AlBN2 (P3m1): the biaxial strain in the (0001) plane that gives a wanted minimum direct gap

Question: which biaxial strain in the (0001) plane gives AlBN2 (P3m1) a minimum direct gap of 6.298 eV, to within 0.040 eV? Runs with GPAW 26.7.0 at the HSE06@PBE level settle it. Structures were relaxed beforehand with PBEsol. Runs are available only at 0, +1.5, +3 and +4.5 %.

A first calculation at 0 % yields 6.532 eV. With the first run at an extreme setting and its value too high, the search can only continue to one side. +3 % gives 5.986 eV. A linear estimate from the last two runs puts the target at about +1.3 %, so we run the closest setting, +1.5 %, and get 6.293 eV. That is within tolerance, so no further run is needed. The search took three runs.